# Search for the pressure that sets the lattice parameter b of CoNi2PdSi8 (Cm)

For CoNi2PdSi8 (Cm), the pressure is sought at which the lattice parameter b equals 3.810 Å to within 0.002 Å. Each run uses PBEsol in VASP. Calculations are available only at 0, 1.5, 3 and 6 GPa.

The search begins at 0 GPa, with a result of 3.832 Å. So far the value is too high. The next setting, 1.5 GPa, is chosen on the side indicated by the fact that pressure usually shortens the lattice parameters, and it gives 3.822 Å. A linear estimate from the last two runs places the target near 3.3 GPa. The closest setting that can be run is 3 GPa, and it gives 3.810 Å. This meets the target of 3.810 Å within the tolerance, and no further runs are needed.

The following table collects every run described above, ordered as they were carried out.

| pressure (GPa) | b (Å) |
|---|---|
| 0 | 3.832 |
| 1.5 | 3.822 |
| 3 | 3.810 |